### Data for films that contain ruthenium: locating a given net spin moment per atom

Calculations with PBEsol in the unnamed code are used to find, among 10 films that contain ruthenium, one whose net spin moment per atom is 0.65 μB within 0.02 μB. Candidates are taken one at a time.

For each candidate, the density of states near the Fermi level is already known from previous calculations and is tabulated below.

| candidate | crystal structure | film | DOS within 0.2 eV of the Fermi level (states/eV per atom) |
|---|---|---|---|
| AlCo3Ru2(001) | – | 12 Å, Al at the surface | 1.34 |
| Co3Ru4(11-20) | R-3m | 5.2 Å | 1.44 |
| Sr2NbRuO6(100) | I4/m | 11.1 Å | 0.32 |
| CoRuSiGe(100) | – | 14 Å, Ge at the surface | 0.55 |
| Th2Co3RuAs4(100) | – | 8 Å, Ru at the surface | 0.64 |
| CoRu(001) | Cmcm | 5.9 Å | 1.24 |
| CoNiRu2(110) | Pmmm | 8.4 Å | 1.38 |
| Al9Co8CuRu2(101) | – | 11 Å, Cu at the surface | 0.66 |
| CoNiRu(010) | P2_1/m | 3.8 Å | 1.76 |
| Ta10CoRuMo8(110) | – | 9 Å, Ru at the surface | 0.80 |

Earlier results for films that contain ruthenium show that those with a higher density of states near the Fermi level mostly have a larger net spin moment per atom. This trend, which holds for films that contain ruthenium, guides the choice of candidates.

The first calculation, for Sr2NbRuO6(100), yields 0.10 μB. Since the result falls short of the target, AlCo3Ru2(001) is chosen next for its higher density of states near the Fermi level of 1.34 states/eV per atom. Its value is 0.30 μB. That falls short, so the next candidate is CoNiRu(010), with a higher density of states near the Fermi level of 1.76 states/eV per atom. The calculation gives 0.71 μB. Too high, so the search moves to a lower density of states near the Fermi level. Co3Ru4(11-20), at 1.44 states/eV per atom, yields 0.64 μB. Being within the tolerance, this crystal satisfies the search, and no further candidates are examined.